The aim is to find the biaxial strain in its plane that brings the band gap of WMoTe4 (single layer) to 1.01 eV, within 0.01 eV. This is done by a sequence of calculations with RPBE in PySCF. The crystal structures had been relaxed beforehand with PBEsol. The settings open to calculation are restricted to 0, +0.5, +1 and +2 %.

At 0 %, the first run yields 1.17 eV. A value that is too high was obtained in the first run, which used the end point of the range of settings. The remaining settings all lie on one side of it, and +0.5 % is taken next. It gives 1.13 eV.

A linear estimate from the last two runs places the target at about +2.00 %. The run is therefore made at +2 %, the nearest available setting, and yields 1.01 eV. The deviation from the target of 1.01 eV is within the tolerance, so the search stops here, after three runs in all.